The aim was to find the biaxial strain in the (001) plane at which the volume per atom of ZnSnO3 (P2/c) reached 10.93 Å³, within 0.02 Å³. Each run was a MACE-MPA-0+D3(BJ) calculation in MACE 0.3.16. Only -3, -2, -1 and 0 % were available as settings for the runs.

At 0 %, the first result was 11.37 Å³. The last value was too high. The next setting, -1 %, was taken from the side indicated by the fact that stretching a crystal usually gives it more volume, and the run gave 11.23 Å³. A straight line through the last two runs reached the target at about -3.1 %. The nearest available setting was -3 %, which gave 10.93 Å³. The result matched the target of 10.93 Å³ within the tolerance, and no further runs were made.